Using PET-OMat-S in UPET, we look for the biaxial strain in the (0001) plane that brings the volume per atom of Ti2BrN (P-6m2) to 14.230 Å³, within 0.050 Å³. We're limited here, because the only settings available for a run are -2, -1, 0, +1 and +2 %.

First we try -1 %. That gives 13.469 Å³. What we have so far is too low. Physics helps here: stretching a crystal usually gives it more volume. Following that, the next setting is +1 %, and it gives 13.938 Å³. The linear estimate from the last two runs is about +2.2 %. We take +2 %, as close as we can get, which gives 14.200 Å³. This lands close enough to 14.230 Å³, so we are done after three runs.

If you want the whole sequence at a glance, every run so far is in the table below, in the order it was made.

| strain (%) | volume per atom (Å³) |
|---|---|
| -1 | 13.469 |
| 1 | 13.938 |
| 2 | 14.200 |